My goal was to find, among 14 crystals that contain strontium, one whose net spin moment per atom comes to 0.436 μB within 0.030 μB. I ran LDA calculations in the unnamed code for one candidate at a time. Earlier calculations give the mean nearest-neighbour distance for each candidate, as follows:

| candidate | structure | mean nearest-neighbour distance (Å) |
|---|---|---|
| Sr2CaRuO6 | I4/m | 2.049 |
| Sr3ZnFe2O6 | P4/mmm | 2.071 |
| Sr3MgIrO6 | R-3c | 2.124 |
| Sr3MgFe2O6 | P4/mmm | 2.072 |
| SrGdCuO4 | I4mm | 2.032 |
| SrEuTi2O6 | I-42m | 2.050 |
| Sr2Cu3Cl2O4 | I4/mmm | 2.214 |
| BaSr2Co3O6 | C2 | 1.997 |
| BaSrRu2O6 | Imm2 | 2.076 |
| SrVNiAs2 | I-4m2 | 2.536 |
| Sr2RuPbO6 | P4/mmm | 2.142 |
| Ba2SrCo3O6 | C2 | 2.017 |
| SrCoO2 | P3_121 | 1.978 |
| Sr3CdIrO6 | R-3c | 2.160 |

Earlier results for crystals that contain strontium show that those with a larger mean nearest-neighbour distance mostly have a smaller net spin moment per atom, so I used that to guide my choice.

The first crystal I calculated was Sr3CdIrO6, which gave 0.067 μB. That was too low. I tried BaSr2Co3O6 next, with a mean nearest-neighbour distance of 1.997 Å, which is smaller, and found 0.739 μB. A linear estimate from the two latest results gives a mean nearest-neighbour distance near 2.070 Å. I picked Sr3ZnFe2O6, whose mean nearest-neighbour distance of 2.071 Å is closest, and found 0.441 μB. So this is the crystal I was looking for, and I stopped after three runs.